MACE-MPA-0 calculations in MACE 0.3.16 locate the biaxial strain in the (100) plane that gives TiTaGe4 (F222) a mean nearest-neighbour distance of 2.654 Å, within 0.001 Å. The available runs cover -0.5, 0, +0.5 and +1 % and no settings in between.

A first calculation at +1 % returns 2.676 Å. The current result is too high, and stretching a crystal usually moves its atoms apart. The search therefore tries +0.5 % next and obtains 2.668 Å.

The linear estimate from the last two runs puts the target near -0.38 %. We run the closest setting, -0.5 %, and get 2.654 Å. That meets the target of 2.654 Å within the tolerance, and the search stops.